This section determines the biaxial strain in the (010) plane at which ZrTi3O8 (Cm) has a band gap of 2.478 eV, within 0.020 eV, using PBEsol in SIESTA 5.4.2. At present, runs can be set up at 0, +1, +2 and +3 % only.

The first run, at 0 %, gives 2.250 eV.

Because the opening run already used the outermost setting and came out too low, the search could move in one direction only. The next run used +1 %, with the result 2.325 eV.

From a linear estimate through the last two runs, the target lies at about +3.0 %. The closest setting, +3 %, gives 2.514 eV.

At +2 %, between +1 % and +3 %, where the target is bracketed, the value is 2.432 eV.

Neither +2 % nor +3 % comes within the tolerance, although their results enclose 2.478 eV and no setting lies between them. Of the two, +3 % is closer, with 2.514 eV. Interpolating linearly gives about +2.6 % as the point where 2.478 eV would be reached.